Target: a band gap of 3.51 eV, within 0.10 eV, among 10 crystals that contain titanium. Each candidate is calculated in turn with HSE03 in VASP. Structural relaxation preceded these calculations and was done with LDA. The table lists the known mean atomic mass of every candidate.

```json
[
  {"candidate": "TiO2", "structure": "I4_1/amd", "mean atomic mass (u)": 26.62},
  {"candidate": "PbTiO3", "structure": "P4mm", "mean atomic mass (u)": 60.61},
  {"candidate": "BaTiO3", "structure": "cubic perovskite", "mean atomic mass (u)": 46.64},
  {"candidate": "HfTiO4", "structure": "I-4m2", "mean atomic mass (u)": 48.39},
  {"candidate": "MgTiO3", "structure": "R-3", "mean atomic mass (u)": 24.03},
  {"candidate": "ZrHf2TiO8", "structure": "P-42m", "mean atomic mass (u)": 52.01},
  {"candidate": "Ba2TiPbO6", "structure": "Amm2", "mean atomic mass (u)": 62.57},
  {"candidate": "ZrTiPb2O6", "structure": "I4mm", "mean atomic mass (u)": 64.95},
  {"candidate": "ZrTiO4", "structure": "I-4m2", "mean atomic mass (u)": 33.85},
  {"candidate": "TiSnO4", "structure": "I-4m2", "mean atomic mass (u)": 38.43}
]
```

For crystals that contain titanium, earlier results show that a higher mean atomic mass mostly goes with a smaller band gap, and the choice of candidates follows this.

PbTiO3 comes first and gives 2.53 eV. The value is below the target. A candidate with a lower mean atomic mass, BaTiO3 at 46.64 u, gives 3.03 eV. A straight line through the last two points meets the target at a mean atomic mass of about 33.23 u, so ZrTiO4 (33.85 u) is next. It gives 3.53 eV. This is within tolerance of the target, 3.51 eV, so this crystal is the one sought. The search took three runs.